In this part we want to find the strain along [110] under uniaxial stress at which the minimum direct gap of GeSnO2 (P4/nmm) reaches 1.968 eV, within 0.004 eV. To answer this we ran calculations with rev-vdW-DF2 in Quantum ESPRESSO 7.5. The calculations could be done at 0, +1, +2 and +3 % only.

The run at 0 % comes out at 1.993 eV. The value from the first run, at the extreme setting, was too high. With only one direction left to go, we moved on to +2 %. This run gave 1.940 eV.

The linear estimate from the last two runs is about +0.9 %. We used +1 %, the nearest available setting, which gives 1.966 eV. This is close enough to 1.968 eV, and we are done after three runs.